### Tuning the strain normal to the plane of HfVSe4 (P-3m1) by biaxial strain in the (0001) plane

The aim is to find the biaxial strain in the (0001) plane that gives HfVSe4 (P-3m1) a strain normal to the plane of 1.135 %, to within 0.100 %. Runs with PBE+D3(BJ) in VASP settle the question. Runs are available only at the following settings: -2, -1, +1 and +2 %.

A first run at −1 % yields 0.563 %. Going to −2 % is the natural next step, because the value is too low and a crystal that is stretched in a plane usually gets thinner across it. The run at −2 % gives 1.138 %. The result lies within the tolerance, and the search is finished.